### Adjusting the share of Sn replaced by Pb to reach a required lattice parameter c of Si3Ge8Sn3 (Cm)

At which share of Sn replaced by Pb does the lattice parameter c of Si3Ge8Sn3 (Cm) come to 12.764 Å, within 0.020 Å? This was determined from PET-OMat-S calculations in UPET. It should be kept in mind that calculations are possible at 0, 33.3, 66.7 and 100 % and at no other settings.

The initial run was done at 0 % and yields 12.552 Å. The first run was made at an extreme of the available settings, and its result was too low. Only settings on one side therefore remain, so 66.7 % was tried next. This gave 12.771 Å. This falls within the tolerance, so the search is complete after two runs. If the runs are interpolated, exactly 12.764 Å corresponds to about 64.6 %.